Runs in the unnamed plane-wave code with PBEsol are used to find the biaxial strain in the (001) plane at which the strain normal to the plane of CoPd3Si4 (Pm) comes to −2.250 %, to within 0.200 %. The available settings are -2.4, -1.2, +1.2 and +2.4 %, and no others.

A first run is made at −1.2 %. It gives 1.271 %.

The value so far is too high. Since a crystal that is stretched in a plane usually gets thinner across it, the next setting is +2.4 %, on the side this points to. It gives −2.337 %. This is close enough, and the search ends.